Which of the crystals of three elements has the effective electron mass we want?

Among 11 crystals of three elements, we want one whose effective electron mass comes to 0.209 mₑ, within 0.030 mₑ. The calculations use PBEsol in VASP, one candidate at a time. Before we start, it helps to look at the band gap of each candidate. These values come from earlier calculations:

```
candidate  structure  band gap (eV)
MgSc2O4          R3m            2.9
Si3CO8           R3m            5.1
Al2CdTe4       P-42m            1.4
GaPO4         C222_1            4.6
SrWS4         I4_1/a            1.1
Al3GaSe6          R3            0.6
ScIn5N6         P31m            0.7
Rb2SiF6        Fm-3m            7.3
Ge3SnO8         C2/m            1.2
Rb4HCl3       P4/mmm            3.1
CaPbSe2         R-3m            1.3
```

Here is a helpful pattern from earlier results: among crystals of three elements, the band gap and the effective electron mass mostly rise together. So we let the band gap guide our choice.

We start with Si3CO8. Its effective electron mass comes out as 0.603 mₑ. We are above the target, which points to a smaller band gap. The next candidate is CaPbSe2, with a band gap of 1.3 eV, and it gives 0.196 mₑ. This crystal matches the target of 0.209 mₑ, so we are done after two runs.